I sought the pressure at which the band gap of H3C8N2O2 (P2_1) reaches 1.19 eV within 0.02 eV, using LDA calculations in GPAW. The crystal structures were relaxed beforehand with r2SCAN+D3(BJ). Calculations can be carried out only at the following settings: 0, 1.5, 3, 4.5 and 6 GPa.

I began at 0 GPa and obtained 1.33 eV. Starting from an extreme setting gave a value that was too high. With every remaining setting on one side, 3 GPa was tried next, and the result was 1.12 eV. A straight line through the last two runs reaches the target at about 2.0 GPa. The nearest available setting is 1.5 GPa, which gave 1.20 eV. The result agrees with the target within the tolerance, and the search was complete after three runs.